## WS2 (R3m): band gap as controlled by number of layers

The aim is to find the number of layers at which WS2 (R3m) has a band gap of 1.389 eV (tolerance 0.050 eV). Calculations were run with PBE in GPAW 26.7.0. The crystal structures had been relaxed beforehand with PBE+D3(BJ), not with the method used for these calculations. The available settings are limited to 1, 2, 3 and 4 layers.

A first calculation at 3 layers returns 1.133 eV. Too low so far. To establish the direction, a second point is taken at 1 layer, which yields 1.918 eV. The runs at 1 layer and 3 layers enclose the target, so the next setting is 2 layers, between them. The result is 1.365 eV. That lies close enough to 1.389 eV, and the search stops after three runs.

Below is a complete list of the runs described in this section, in chronological order.

```
layers  band gap (eV)
3               1.133
1               1.918
2               1.365
```